# Looking through films that contain iron for a suitable net spin moment per atom

There are 10 films that contain iron to choose from, and the one wanted has a net spin moment per atom of 1.724 μB, to within 0.070 μB. Its net spin moment per atom is found by calculations with LDA in GPAW 26.7.0, done for one candidate after another. The crystal structures used here had been relaxed beforehand with a different method, PBEsol. The following table shows the density of states near the Fermi level of the candidates, which is known from earlier calculations.

```
candidate        crystal structure                     film  DOS within 0.2 eV of the Fermi level (states/eV per atom)
FeCo2(0001)                      –  12 Å, Co at the surface                                                      1.613
BaFe2AsP(100)                 I4mm                    3.8 Å                                                      0.949
LiFe6Ge4(0001)                R-3m                   12.8 Å                                                      0.778
TiFeSb(110)                      –   8 Å, Ti at the surface                                                      0.977
FeCo2NiB4(010)                   –   8 Å, Ni at the surface                                                      0.694
AlFe2B2(100)                  Cmmm                    4.3 Å                                                      0.898
Fe3Co(010)                    Cmmm                    4.0 Å                                                      1.034
FeCo3(001)                    C2/c                    4.0 Å                                                      1.085
FeSe(10-10)              NiAs type                   12.9 Å                                                      1.176
TiMnFe2Sb2(110)                  –   8 Å, Mn at the surface                                                      0.962
```

For films that contain iron, previous calculations suggest that a higher density of states near the Fermi level usually goes together with a larger net spin moment per atom. The search made use of this trend.

Starting with TiMnFe2Sb2(110), the net spin moment per atom comes out as 0.394 μB.

Since the result is below the target, a crystal with a higher density of states near the Fermi level is chosen next. This is FeSe(10-10), whose density of states near the Fermi level is 1.176 states/eV per atom, and it gives 0.908 μB.

A linear estimate points to a density of states near the Fermi level of about 1.516 states/eV per atom. Among the remaining crystals, FeCo2(0001) is closest (1.613 states/eV per atom). For it, 1.722 μB is found.

This is within the tolerance of the target, so this crystal is the one that was looked for.